## Search for the pressure that gives NiAs (NiAs type) the wanted volume per atom

Here the question is at what pressure the volume per atom of NiAs (NiAs type) comes to 13.898 Å³ within 0.080 Å³, and it is answered by PBEsol calculations run in SIESTA. Only the settings 0, 5, 10 and 15 GPa were accessible in the calculations.

The search begins at 15 GPa, where the result is 12.988 Å³. The value obtained so far is too low. Since pressure lowers the volume per atom, the next run uses 10 GPa, which gives 13.313 Å³. Joining the last two runs by a straight line gives an estimate of about 1.0 GPa, and the closest setting that can be used, 0 GPa, gives 14.101 Å³. The target lies between the results at 0 GPa and 10 GPa, so the next run is at 5 GPa, between the two, and gives 13.685 Å³. Although 13.898 Å³ falls between the results for the neighbouring settings 0 GPa and 5 GPa, neither comes within the tolerance. Of the two, 0 GPa is closer, giving 14.101 Å³. Interpolating linearly between them places the target at about 2.4 GPa.